For 10 crystals of space group Fmm2, PBEsol calculations in the unnamed code determine the Debye temperature one crystal at a time until one matches 590 K within 20 K.

From earlier calculations, the volume per atom of every candidate is known:

\begin{tabular}{lr}
\hline
candidate & volume per atom (Å³) \\
\hline
Nb4CN3 & 10.786 \\
TiTa3Si2 & 15.620 \\
Cs2PtH3F3 & 18.839 \\
GaCd2AgSe2S2 & 24.407 \\
HfTa3Si2 & 16.302 \\
Cs4Ag3AuO4 & 26.205 \\
Zn2AlAgSe2S2 & 21.506 \\
ZnCu2SnSe2S2 & 20.960 \\
Ge3Sn & 27.147 \\
ZrTa3Si2 & 16.452 \\
\hline
\end{tabular}

Among crystals of space group Fmm2, a larger volume per atom mostly goes with a lower Debye temperature, according to earlier results. The search uses this to pick candidates.

The first candidate is Cs4Ag3AuO4, with a Debye temperature of 141 K.

To raise the value, the next candidate is TiTa3Si2, with a smaller volume per atom of 15.620 Å³. It gives 445 K.

That is too low, so the next candidate has a smaller volume per atom: Nb4CN3, at 10.786 Å³. It gives 743 K.

The results so far and the search rule suggest that the wanted crystal should have a volume per atom between 10.786 Å³ and 15.620 Å³. No untried candidate falls in this range, so the search stops here. Across three runs, the closest value is 445 K, for TiTa3Si2.